For AlGaSbAs (Pmm2), the mean nearest-neighbour distance should come to 2.543 Å, within 0.002 Å. Calculations with PBE in GPAW determine the biaxial strain in the (001) plane needed. Calculations are available only at the following settings: -3, -2, -1 and 0 %.

A first calculation at 0 % yields 2.559 Å. So far the result is too high. It is known that stretching a crystal usually moves its atoms apart. The search therefore continues with -1 % and obtains 2.549 Å. Drawing a straight line through the last two results puts the target near -1.6 %. At the nearest setting, -2 %, the result is 2.540 Å. No available setting reaches the tolerance. The results for -2 % and -1 %, which are neighbours, lie on either side of the target of 2.543 Å. Choosing the closer one gives -2 % with 2.540 Å. On a straight line between them the target lies at about -1.7 %.